Density of Ta2NbN3 (P-6) as a function of biaxial strain in the (10-10) plane

The question here is at which biaxial strain in the (10-10) plane the density of Ta2NbN3 (P-6) comes within 0.02 g/cm³ of 12.26 g/cm³. I answered it with PET-OMAD-S calculations in UPET 0.3.1. My runs can be set up at -1, -0.5, 0, +0.5 and +1 % and nowhere else.

The first run, at 0 %, gives 12.19 g/cm³. The current value is too low. From physics, stretching a crystal usually lowers its density. The next setting is therefore -1 %, and there the value is 12.35 g/cm³. A straight line through the two latest runs points to about -0.44 %. The nearest available setting is -0.5 %, where I obtained 12.27 g/cm³. The result meets the target of 12.26 g/cm³ within the tolerance, so the search ends after three runs.